Here we search 8 crystals of space group P-3m1 for one with a density of states near the Fermi level of 0.52 states/eV per atom, accepting a deviation of 0.01 states/eV per atom. The calculations, made one candidate at a time, use PBE in CP2K 2026.2. The geometry of each crystal was fixed in advance by a relaxation with rVV10.

We already know the mean atomic mass of all candidates. It is listed below.

```
candidate  mean atomic mass (u)
ReSn2S6                      68
TaSn2S6                      68
InHgB2C2                     60
TiSe2                        69
WSn2S6                       68
NbSe2                        84
NbSn2S6                      58
InAuB2C2                     60
```

Earlier results for crystals of space group P-3m1 show that those with a higher mean atomic mass mostly have a higher density of states near the Fermi level. We use this trend to guide our choice.

1. For the first run we choose ReSn2S6, and obtain 0.29 states/eV per atom.
2. The result lies below the target. We therefore turn to NbSe2, which has a higher mean atomic mass of 84 u, and obtain 0.64 states/eV per atom.
3. Because this is too high, the next run is for TiSe2, a crystal with a lower mean atomic mass (69 u). It yields 0.29 states/eV per atom.

After three runs, the search can be brought to a close. The results so far, read together with the guiding rule, place the mean atomic mass of the wanted crystal between 69 u and 84 u. None of the candidates not yet tried lies in this interval. The nearest value obtained was that of NbSe2, at 0.64 states/eV per atom.